The aim here is to find the share of Sb replaced by P at which InSb (zinc blende) has a bulk modulus of 51.73 GPa to within 1.00 GPa. We address this with PBE in VASP. Runs are available at 0, 25, 50, 75 and 100 % and at no other settings.

A first run at 25 % returns 40.82 GPa.

That falls short of the target. To find out which way the setting should move, we ran a second calculation at 0 %, which gives 36.72 GPa.

A straight line through the last two runs reaches the target at about 92 %. The nearest available setting is 100 %, which gives 59.69 GPa.

The linear estimate based on the last two runs is about 65 %. Running at 75 %, the nearest setting on offer, gives 51.52 GPa.

That result lies within the tolerance, and no further runs were needed. The search took four runs in total.